The aim is to find the strain along [1-100] under uniaxial stress at which the maximum zone-centre phonon frequency without LO shift of Ga3InSe3S (P3m1) equals 315.69 cm⁻¹ to within 0.60 cm⁻¹. Calculations were performed with PET-MAD-S 1.6+D3(BJ) in UPET. Within this data set, the setting takes the values 0, +1.5, +3 and +4.5 % only.

A first run was made at +4.5 %. It gives 302.69 cm⁻¹. An end setting was used first and its value is too low. Only one side is left to search, and +3 % comes next, with 306.96 cm⁻¹. A straight line through the last two runs reaches the target at about -0.1 %. The nearest available setting is 0 %, which gives 315.55 cm⁻¹. The result agrees with the target of 315.69 cm⁻¹ within the tolerance, so no further runs were made.